# Target volume per atom of ZrN (rock salt): scan over strain along [110] under uniaxial stress

The task was to find the strain along [110] under uniaxial stress at which the volume per atom of ZrN (rock salt) reached 11.88 Å³, within 0.01 Å³. This was answered with calculations using PBEsol in Quantum ESPRESSO. Only the settings -1, 0, +1 and +2 % were accessible to the calculations.

The search began with a run at +1 % and a result of 11.83 Å³.

The next setting followed from physics: stretching a crystal usually gives it more volume. As the value was too low, we ran +2 %, which gave 11.89 Å³. With this result inside the tolerance, the search was complete after two runs.